The aim is to find the share of S replaced by Se at which ZrSn2S6 (single layer) has a band gap of 1.41 eV, to within 0.04 eV. I use HSE03 in VASP. All calculations start from structures relaxed with r2SCAN. I can run calculations only at the following settings: 0, 16.7, 50, 83.3 and 100 %.

My first run is at 50 %. It gives 1.05 eV. This is too low. A single run does not tell me the direction, so I add a run at 0 % and get 1.65 eV. A linear estimate from the two latest runs gives about 20 %. The closest setting I can use is 16.7 %. It gives 1.41 eV. It matches the target of 1.41 eV within the tolerance. Search complete.